La2CoPdSi4 (Amm2): the pressure required for a specified mean nearest-neighbour distance

Calculations with MACE-MPA-0 in MACE 0.3.16 were used to establish the pressure at which La2CoPdSi4 (Amm2) attained a mean nearest-neighbour distance of 2.51 Å, with a tolerance of 0.01 Å. The grid of settings comprised 0, 4, 8 and 16 GPa only.

At 0 GPa, the initial calculation yielded 2.55 Å. The value obtained so far was too high. Since pressure usually brings the atoms closer together, the next run used 4 GPa, which gave 2.53 Å. A straight line through the last two runs reached the target at about 8.0 GPa. The nearest available setting was 8 GPa, which gave 2.51 Å. This was within the tolerance, and the search ended.

For reference, the runs were collected in the table below, arranged in the sequence in which they were made.

| pressure (GPa) | mean nearest-neighbour distance (Å) |
|---|---|
| 0 | 2.55 |
| 4 | 2.53 |
| 8 | 2.51 |